## Which of the crystals of space group R-3m has the wanted formation energy

Search over 16 crystals of space group R-3m for a formation energy of -1.35 eV/atom, within 0.10 eV/atom. Method: PBE. Program: VASP 6.6.1. One candidate per run. Known mean nearest-neighbour distance, taken from earlier calculations, per candidate:

```
candidate  mean nearest-neighbour distance (Å)
NiCu3                                     2.53
NaScF4                                    2.15
Pb4Te3Se                                  3.22
AgAsS2                                    2.65
Ag2PtO2                                   2.38
Zr5C2N3                                   2.31
K2CdSe2O6                                 1.99
TiNi                                      2.59
EuMnO2                                    2.35
PrY                                       3.58
KLaTe2                                    3.34
CaGa2P2                                   2.55
Fe2SO                                     2.24
Ca3ZnO4                                   2.34
Zn2AsBr                                   2.68
Ag3Pd3Sn2                                 2.77
```

Earlier results for crystals of space group R-3m show that a larger mean nearest-neighbour distance mostly goes with a higher formation energy. This guides the choice.

The first candidate is NiCu3. Its formation energy is 0.00 eV/atom.

Too high, so the search moves to a smaller mean nearest-neighbour distance. K2CdSe2O6 has 1.99 Å and gives -1.29 eV/atom.

This is the crystal searched for. The search ends.